Picking one of the films with (10-10) faces by its surface energy

This section searches 14 films with (10-10) faces for one with a surface energy of 2.936 J/m². A deviation of 0.100 J/m² is allowed. Each candidate is calculated separately with PBE in GPAW. The next table shows one value per candidate. It is the mean nearest-neighbour distance, taken from earlier calculations.

| candidate | crystal structure | film | mean nearest-neighbour distance (Å) |
|---|---|---|---|
| Ba3Al3SiGe2(10-10) | R32 | 4.4 Å | 2.76 |
| Co2Rh(10-10) | CdI2 type | 6.8 Å | 2.44 |
| Fe2Si(10-10) | P-3m1 | 13.6 Å | 2.37 |
| SiC(10-10) | NiAs type | 12.4 Å | 2.01 |
| Zn3Se2S(10-10) | P6_3mc | 10.3 Å | 2.38 |
| Li3Sc2AlAs3I3(10-10) | P31m | 6.0 Å | 2.62 |
| Ti2CrN3(10-10) | P-3m1 | 7.8 Å | 1.94 |
| CaMgS2(10-10) | R-3m | 6.7 Å | 2.51 |
| Al3Cu2(10-10) | P-3m1 | 14.4 Å | 2.48 |
| BP(10-10) | wurtzite | 5.5 Å | 1.88 |
| ScInS3(10-10) | P6_3/mmc | 7.2 Å | 2.49 |
| TiVC2(10-10) | R-3m | 5.2 Å | 1.94 |
| Sc2AlN3(10-10) | P-3m1 | 5.4 Å | 1.95 |
| Na2BrCl(10-10) | R-3m | 10.8 Å | 2.74 |

We use a trend to guide the search. For films with (10-10) faces, earlier results link a larger mean nearest-neighbour distance to a lower surface energy in most cases. First, Co2Rh(10-10) is calculated. The result is 2.246 J/m². Since the value is too low, the search moves to a smaller mean nearest-neighbour distance. The next candidate is Fe2Si(10-10), with 2.37 Å. It gives 2.140 J/m². For Fe2Si(10-10), the value went further from the target. This does not fit the rule of thumb. The mean nearest-neighbour distance alone does not decide the result. I continued the search. Since the value is too low, the search moves to a smaller mean nearest-neighbour distance. The next candidate is SiC(10-10), with 2.01 Å. It gives 2.967 J/m². The result lies within the tolerance. This crystal is the answer, found after three runs.